Calculations with PBE in VASP were used to find the pressure at which the density of Zr3Hf3Al6C10 (P3m1) came to 7.11 g/cm³, to within 0.02 g/cm³. Runs were available for 0, 2.5, 5 and 10 GPa, and only for these.

At 2.5 GPa, the starting point, the result was 6.88 g/cm³. The result up to this point was too low, and pressure raises the density. The search accordingly moved to 10 GPa, where the value was 7.11 g/cm³. This lay close enough to 7.11 g/cm³, and the search was ended after two runs.